To find out which biaxial strain in the (001) plane gives FeS (P4/nmm) a minimum optical phonon frequency of 254.21 cm⁻¹, within 0.40 cm⁻¹, we carry out a series of PBE+D3(BJ) calculations in VASP 6.6.1. Calculations are available only at the following settings: -1, -0.5, 0, +0.5 and +1 %.

The first run, at 0 %, gives 256.70 cm⁻¹. The value is above the target, but a single run does not show the direction, so we try −1 % next and obtain 259.68 cm⁻¹. A linear estimate from the last two points puts the target near +0.84 %, so we run at +1 %, the closest setting, and obtain 251.62 cm⁻¹. From a linear estimate based on the last two runs, the target should be reached near +0.36 %. The closest setting we can use is +0.5 %, and it yields 254.15 cm⁻¹. The result lies within the tolerance of the target value, so no further runs are needed.